Which of the films that contain niobium has the wanted surface energy

Question: which of these 10 films that contain niobium reaches a surface energy of 0.625 J/m², within 0.070 J/m²? I answer it by calculating candidates one by one with MACE-MPA-0+D3(BJ) in MACE 0.3.16. The table below shows the mean nearest-neighbour distance for every candidate, taken from earlier calculations.

| candidate | crystal structure | film | mean nearest-neighbour distance (Å) |
|---|---|---|---|
| Nb2O5(100) | C2/m | 19.5 Å | 1.8836 |
| NbVO5(010) | Cm | 5.5 Å | 1.7613 |
| NbAlFe2(110) | Heusler | 4.2 Å | 2.4985 |
| LaNbO4(010) | C2/c | 5.7 Å | 1.9556 |
| TaNbP2(010) | Pc | 4.7 Å | 2.4705 |
| TaNbO5(010) | P2_1/m | 5.7 Å | 1.8884 |
| Li2NbSbO6(11-20) | R-3 | 10.3 Å | 1.9366 |
| Li2TaNbO6(11-20) | R-3 | 10.4 Å | 1.9107 |
| NbFeSb(110) | half-Heusler | 12.6 Å | 2.4949 |
| Li2NbBiO6(11-20) | R-3 | 5.2 Å | 1.9567 |

Among films that contain niobium, a larger mean nearest-neighbour distance has mostly gone with a higher surface energy in earlier results, and this guides my choice.

First I calculate LaNbO4(010): 1.123 J/m². The result is above the target. Next I try NbVO5(010), whose mean nearest-neighbour distance is smaller (1.7613 Å), and obtain 0.620 J/m². This crystal is the answer, and I need no further candidates.